# Matching a maximum zone-centre phonon frequency without LO shift specification within crystals that contain tin

Question: which of 12 crystals that contain tin has a maximum zone-centre phonon frequency without LO shift of 327.6 cm⁻¹, within 10.0 cm⁻¹? The maximum zone-centre phonon frequency without LO shift is calculated for one candidate at a time with PET-OMAD-S in UPET. Already available for all candidates is the mean atomic mass, shown below.

```
candidate,mean atomic mass (u)
CdSnSe2 (R-3m),97
HfSn5N8 (F-43m),63
Si5Sn (I-4m2),43
Cu3AuSn4 (C2/m),108
InCuSn (P4mm),99
SnPbTeSe (P4/mmm),133
GeSnTeS (R3m),88
CdSnTe2 (P4/mmm),122
LuRe6Sn6 (P6/mmm),154
Y2GaSn2As (Amm2),93
Pt2Sn2SeS7 (Cm),78
ZnSnPbS3 (I4mm),81
```

For crystals that contain tin, earlier results link a higher mean atomic mass to a lower maximum zone-centre phonon frequency without LO shift in most cases. The choice of candidates follows that trend.

LuRe6Sn6 was calculated first and gives 228.5 cm⁻¹. With the result too low, the search moves to SnPbTeSe, whose mean atomic mass is 133 u, a lower value. It yields 96.4 cm⁻¹. Against expectation, SnPbTeSe lands further from the target. Mean atomic mass alone does not decide the outcome, and the search goes on. Since the result falls short, CdSnSe2 is chosen for its lower mean atomic mass of 97 u. Result: 148.0 cm⁻¹. That is too low, so a crystal with a lower mean atomic mass is next: HfSn5N8, with a mean atomic mass of 63 u. It gives 780.3 cm⁻¹. Drawing a straight line through the last two points places the target near a mean atomic mass of 87 u. GeSnTeS (88 u) is nearest among those left and gives 202.4 cm⁻¹. From the last two results, a linear estimate calls for a mean atomic mass of roughly 83 u. Next is ZnSnPbS3, with 81 u, returning 322.0 cm⁻¹. Since this crystal fits, the search stops after six runs.